For Al8Cu3Ir (C222), the biaxial strain in the (001) plane is varied until the volume per atom comes within 0.02 Å³ of 15.73 Å³. All runs use PBE in CP2K 2026.2. Runs are available only at 0, +1, +2 and +3 %.

First run: 15.59 Å³ at +2 %.

The value so far is too low. It is known that stretching a crystal usually gives it more volume. The next setting is therefore +3 %. It gives 15.74 Å³.

This is within the tolerance of the target. The search ends.

By interpolation, exactly 15.73 Å³ corresponds to about +2.93 %.